You wanted to know what pressure brings the shortest interatomic distance of MoP (P-6m2) to 2.312 Å, give or take 0.007 Å. I ran PBEsol calculations in the unnamed code to find out. I should mention that I'm limited to -2, -1, 0, 1.8, 4.2, 9, 18, 30, 45 and 60 GPa, and runs at any other setting aren't possible.

The first run, at 0 GPa, gave 2.438 Å.

So far the value had come out too high. As pressure usually brings the atoms closer together, the sensible next step was 18 GPa, and that run gave 2.388 Å.

Fitting a straight line to the last two runs points to about 45.4 GPa. The run at 45 GPa, as close to that as the settings allow, gave 2.333 Å.

A linear estimate from the last two points puts the target at roughly 55.3 GPa, so the next run was at 60 GPa, the closest available setting, giving 2.308 Å.

That falls within the tolerance, so no further runs were needed.